Question for this entry: which of the 13 films that contain tellurium reaches a work function of 3.044 eV (within 0.040 eV)? Each candidate gets its own PBEsol calculation in VASP. Here is the mean nearest-neighbour distance of each candidate, as known from earlier work:

```
candidate         crystal structure                     film  mean nearest-neighbour distance (Å)
NiTeSe(11-20)                  P3m1                    5.5 Å                               2.3584
TaTe4(110)                   P4/mcc                    9.2 Å                               2.8352
PtTe(11-20)                    R-3m                    6.0 Å                               2.5767
Bi4Te3(11-20)                  R-3m                   11.1 Å                               3.0077
Te5S2(0001)                       –   14 Å, S at the surface                               2.5785
PtReTe2S2(110)                 Imm2                   10.2 Å                               2.4179
NiPt2Te3(001)                  C2/m                    7.6 Å                               2.4770
Bi3SbTe4Se2(010)                 Cm                    6.4 Å                               2.7662
Ag2Te(010)                   P2_1/c                    8.8 Å                               2.7229
WSnTe2S2(110)                  Imm2                   16.1 Å                               2.5230
Sb4Te5Se(010)                    Cm                    6.3 Å                               2.7992
MgGeTeO2(100)                     –  11 Å, Te at the surface                               2.0678
LaTe(001)                 rock salt                   12.8 Å                               3.1639
```

Previous results for films that contain tellurium link a larger mean nearest-neighbour distance with a smaller work function in most cases, and I choose the next candidate with that in mind. I started with Bi3SbTe4Se2(010) and got 4.391 eV. The result is above the target, so I picked LaTe(001), with a larger mean nearest-neighbour distance of 3.1639 Å. Result: 3.034 eV. Good enough: this crystal meets the target, and it took two runs.